Target density of Ba2LaRuO6 (P-1): scan over pressure

This search looked for the pressure at which Ba2LaRuO6 (P-1) had a density of 6.696 g/cm³, within 0.040 g/cm³. All runs used PET-OMat-S in UPET 0.3.1. Runs could be carried out only at 0, 4, 8 and 16 GPa.

A first run was made at 0 GPa. It gave 6.317 g/cm³. Because pressure raises the density, a value that was too low pointed towards 8 GPa. The run at 8 GPa gave 6.704 g/cm³. This was within the tolerance, and the search ended there.